# Crystals of three elements: search for a set minimum direct gap

The target was a minimum direct gap of 0.69 eV, within 0.03 eV, among 9 crystals of three elements. Each candidate was calculated separately with rVV10 in Quantum ESPRESSO 7.5. The geometries used here came from an earlier relaxation with rev-vdW-DF2. The candidates and their known values of mean atomic mass were as follows.

| candidate | mean atomic mass (u) |
|---|---|
| Sn3Se5S (P3m1) | 87.0 |
| Mo4Te7Se (P3m1) | 113.0 |
| W2SeS3 (P2/m) | 90.5 |
| PbBi2Se4 (R-3m) | 134.4 |
| Ge3SnS4 (Pm) | 58.1 |
| W4Te7S (Pm) | 138.4 |
| WTeSe (P-6m2) | 130.1 |
| W4Te7Se (P3m1) | 142.3 |
| AlB2N3 (Cmcm) | 15.1 |

For crystals of three elements, earlier results showed that the minimum direct gap was mostly smaller where the mean atomic mass was higher. The search made use of this. The first candidate, Mo4Te7Se, gave a minimum direct gap of 0.62 eV. The value lay below the target. Sn3Se5S, with a lower mean atomic mass of 87.0 u, was calculated next and gave 0.72 eV. This crystal was the one sought, and no further candidates were examined.